## Determination of the biaxial strain in the (001) plane at which SiGeSn2O8 (Pmmm) attains a specified volume per atom

For SiGeSn2O8 (Pmmm), the biaxial strain in the (001) plane is to be found at which the volume per atom equals 10.32 Å³ within 0.02 Å³. Runs are made with PBEsol in Quantum ESPRESSO 7.5. Runs are limited to the following settings: -1, -0.5, 0, +0.5 and +1 %.

A first calculation is made at -0.5 %, with the result 10.42 Å³.

A value that is too high has been obtained up to this point. Given that stretching a crystal usually gives it more volume, the next run is made at -1 %. The result is 10.33 Å³. Agreement with the target within the tolerance is reached, and the search is closed, two runs having been made.